Ta2O5 (C2/m): matching a target density by adjusting the strain along [001] under uniaxial stress

We want to find the strain along [001] under uniaxial stress that brings the density of Ta2O5 (C2/m) to 5.753 g/cm³, give or take 0.004 g/cm³, using HSE06 in VASP. Runs can be done at 0, +0.8, +1.6 and +2.4 %, but not at any setting in between or beyond.

A first calculation at 0 % yields 5.809 g/cm³. The value we have is too high, and we know that stretching a crystal usually lowers its density. That points us to +0.8 %. This run gives 5.781 g/cm³.

Drawing a straight line through the last two points puts the target near +1.60 %, so we run at +1.6 %, the closest setting available, and get 5.755 g/cm³. That is close enough to the target of 5.753 g/cm³, so the search ends after three runs.